The question is at which pressure the mean nearest-neighbour distance of Cu3Au (Cu3Au type) reaches 2.6017 Å, to within 0.0020 Å. Calculations with VASP 6.6.1 at the SCAN level are used to answer it. Calculations are, however, available only at 0, 4, 8 and 12 GPa, so the answer must be drawn from these settings alone.

The calculation at 0 GPa returns 2.6204 Å.

Because pressure usually brings the atoms closer together, a value that is too high indicates which side of the range to explore. The next run, at 4 GPa, yields 2.6021 Å.

This falls within the tolerance, and the search concludes after two runs.